Finding the pressure at which Al2BN3 (P6_3mc) reaches a chosen band gap

Here the aim is to adjust the pressure until the band gap of Al2BN3 (P6_3mc) comes within 0.009 eV of 4.984 eV. Each run is a calculation with r2SCAN in GPAW 26.7.0. The available settings are limited to 0, 4, 8 and 12 GPa, and the answer must be sought among these.

A first calculation is made at 8 GPa. The result is 5.047 eV. The result exceeds the target. With only one point, the right direction is unknown, so a second calculation follows at 12 GPa. It gives 5.078 eV.

Assuming a straight line through the two most recent points, we expect the target at about -0.1 GPa. The run at 0 GPa, the nearest available setting, gives 4.967 eV. Since the results at 0 GPa and 8 GPa enclose the target, the next run is at 4 GPa, between the two. The result is 5.011 eV. The results for 0 GPa and 4 GPa bracket the target of 4.984 eV, and there is no setting between them. Neither result lies within the tolerance. The best we can report is 0 GPa, which gives 4.967 eV, together with a linear estimate of about 1.5 GPa for the setting that would meet the target.